A search among crystals of space group P-4m2 for a crystal with a given maximum zone-centre phonon frequency without LO shift

This protocol describes a search through 10 crystals of space group P-4m2 for a maximum zone-centre phonon frequency without LO shift of 472.3 cm⁻¹, within 10.0 cm⁻¹. The candidates are calculated one by one with UPET at the PET-OMAD-S level. The table below lists the mean atomic mass of each candidate, which is already known.

| candidate | mean atomic mass (u) |
|---|---|
| AlIn3P4 | 61.9 |
| HgSnS2 | 95.9 |
| Ga4P3N | 48.2 |
| AlIn3Sb4 | 107.3 |
| AlGa3P4 | 45.0 |
| HgSnSe2 | 119.3 |
| Na2InCuP2 | 47.7 |
| HfSiC2 | 57.6 |
| AlIn3As4 | 83.9 |
| In4Sb3As | 112.4 |

Previous results for crystals of space group P-4m2 suggest a rule we can use here: a higher mean atomic mass mostly comes with a lower maximum zone-centre phonon frequency without LO shift. We pick candidates accordingly.

The first calculation, for AlIn3As4, gives 337.3 cm⁻¹. That is too low, so a crystal with a lower mean atomic mass is next: AlIn3P4, with a mean atomic mass of 61.9 u. It gives 405.7 cm⁻¹. The value falls short of the target. A candidate with a lower mean atomic mass is Ga4P3N (48.2 u), and its result is 471.8 cm⁻¹. That meets the target of 472.3 cm⁻¹, so the search stops with this crystal.